## Finding the thickness of a film with (11-20) faces that gives a target ionisation energy for AlN (P6_3/mmc)

Target: ionisation energy of AlN (P6_3/mmc) equal to 4.44 eV within 0.02 eV, varying thickness of a film with (11-20) faces. Method RPBE, code GPAW 26.7.0. The structures had been relaxed with PBEsol beforehand. The setting can only take the values 6.6, 9.9, 13.2 and 16.5 Å.

At 6.6 Å the result is 4.76 eV.

Too high at the extreme setting means the remaining settings are all on one side. The next run uses 13.2 Å and returns 4.44 eV.

This meets the target within the tolerance. Total: two runs.